### Crystals that contain niobium with a given formation energy

Which of 12 crystals that contain niobium has a formation energy of -1.80 eV/atom, within 0.07 eV/atom? The formation energy is calculated with PBEsol in GPAW, one candidate at a time.

Candidates listed with their known mean atomic mass:

```
candidate,structure,mean atomic mass (u)
MgNb3,Cu3Au type,75.76
TaNb2CN2,P3m1,67.80
NbW2Mo2,Fmmm,130.50
NbPF,Cmmm,47.63
Ta4NbMo3C6,Pm,84.04
ScNbGe2Te8,Cm,108.66
Ti3Nb3SnSb,R3,82.85
TaNb2C3,Immm,67.13
TiNbGe4,F222,71.88
Sr2HfNbO6,P4/mmm,54.26
Ti4NbN5,Immm,35.44
NbVC2,P-6,41.97
```

Earlier results for crystals that contain niobium show that those with a higher mean atomic mass mostly have a higher formation energy. This trend guides the choice of candidates, and it applies only to crystals that contain niobium.

The first candidate is TaNb2C3, with a formation energy of -0.66 eV/atom. Above target, so a lower mean atomic mass is needed. Ti4NbN5, at 35.44 u, gives -1.77 eV/atom. This crystal is the one sought, and the search ends after two runs.